The question addressed here is which of 16 crystals that contain selenium reaches a band gap of 0.936 eV, with a tolerance of 0.100 eV. It is answered by calculating the band gap with HSE03 in VASP 6.6.1, candidate by candidate. All structures used here were previously relaxed with r2SCAN.

The table below gives the known mean atomic mass for every candidate.

| candidate | mean atomic mass (u) |
|---|---|
| KTlAg6Se4 (Cm) | 101 |
| PtSnSe4 (P2/m) | 105 |
| Ag3PSe4 (Pmn2_1) | 84 |
| Be4CdSe2S3 (R3m) | 40 |
| Hg4TeSe2S (Cm) | 140 |
| MgScSe2I (I-4m2) | 71 |
| Cd4Hg2Se5S (Cm) | 106 |
| Cd4TeSe2S (Cm) | 96 |
| Zn4TeSe2S (Cm) | 72 |
| GeSnSb2Te4Se (Cm) | 114 |
| Zn5TeSeS3 (Imm2) | 63 |
| AlCuSeS (Pmm2) | 50 |
| Hg5TeSeS3 (Imm2) | 131 |
| Na2Se2S (Cmc2_1) | 47 |
| Hg2TeSe (R3m) | 152 |
| ZnSe (rock salt) | 72 |

For crystals that contain selenium, previous results show a tendency for the band gap to be smaller where the mean atomic mass is higher. This is used to guide the search.

Calculated first, Hg5TeSeS3 gives a band gap of 0.000 eV.

This lies below the target. With its lower mean atomic mass of 101 u, KTlAg6Se4 is calculated next and gives 0.983 eV.

This crystal therefore meets the target of 0.936 eV within the tolerance and is the one sought.